## Finding the strain along [010] under uniaxial stress at which GeSnO4 (Cmmm) reaches a given volume per atom

At what strain along [010] under uniaxial stress does the volume per atom of GeSnO4 (Cmmm) reach 11.410 Å³, to within 0.020 Å³? We answer this with calculations using PET-OMat-S in UPET. In this exercise the calculations can be carried out only at the settings -1.2, 0, +1.2 and +2.4 %, so the answer must be chosen from among these values.

At 0 %, the starting point, the result is 11.167 Å³. At this stage the value is too low. It is known that stretching a crystal usually gives it more volume, and so the setting +1.2 % should bring the value closer to the target. The run gives 11.283 Å³. The straight line through the two latest runs meets the target at about +2.5 %. Taking the nearest available setting, +2.4 %, we find 11.400 Å³. That is close enough to 11.410 Å³ to meet the tolerance, and the search is therefore finished.

The following table brings the runs together in the order in which they were made, so the steps of the exercise can be followed at a glance.

| strain (%) | volume per atom (Å³) |
|---|---|
| 0 | 11.167 |
| 1.2 | 11.283 |
| 2.4 | 11.400 |